Progress on finding the strain along [010] under uniaxial stress that gives HfPbO3 (Pbam) the wanted minimum direct gap

The question for this part of the work was at what strain along [010] under uniaxial stress the minimum direct gap of HfPbO3 (Pbam) comes to 3.77 eV, within 0.01 eV. We answered it with HSE06@PBE calculations in GPAW. Before these calculations, the crystal structures had been relaxed with PBE. The calculations could only be carried out at -1, -0.5, 0, +0.5 and +1 %, so the answer has to be read from these settings.

The search opened with a run at +1 %, which gave 3.71 eV.

Since the first result was too low and had come from a setting at the edge of the range, every remaining candidate lay on a single side of it. The search moved to +0.5 %, and this run gave 3.73 eV.

Drawing a straight line through the two most recent results puts the target near -0.50 %. We therefore chose -0.5 %, which is as close as the settings allow, and found 3.77 eV.

Since this is within the tolerance, the search was complete.

For reference, every run mentioned above is collected in the following table in the order it was carried out.

| strain (%) | minimum direct gap (eV) |
|---|---|
| 1 | 3.71 |
| 0.5 | 3.73 |
| -0.5 | 3.77 |